# Searching among crystals that contain indium for a chosen effective electron mass

The aim is to find which of 12 crystals that contain indium has an effective electron mass of 0.980 mₑ, within 0.020 mₑ. The effective electron mass is calculated for one candidate at a time, with LDA in SIESTA 5.4.2. The crystal structures had been relaxed with PBE+D3(BJ) before these calculations.

Earlier calculations provide the band gap of the candidates. The following table summarises them.

```
candidate   structure  band gap (eV)
InBi3Se3S3        R3m          0.407
MgIn2SiO6       P-6m2          0.428
Ga2In2Se3S       P3m1          0.420
LiInPCl           R3m          0.948
InB5N6            R32          3.084
Al2InB3N6        Amm2          1.852
GaInS2            R3m          0.791
GaInSeS           R3m          0.567
Ga5InTe5Se         Cm          0.469
GaIn3Se2S2        R3m          0.426
GaInSe2            Pm          0.298
In2SeS          P-6m2          0.361
```

Earlier results for crystals that contain indium point to a relation between band gap and effective electron mass. A larger band gap mostly comes with a larger effective electron mass. The search is guided by this relation.

The search starts with GaInSeS, which gives 0.103 mₑ. Being below the target, this calls for a candidate with a larger band gap. InB5N6, at 3.084 eV, gives 0.974 mₑ. The target was 0.980 mₑ, and this result lies within the tolerance. This crystal is therefore the one that was sought.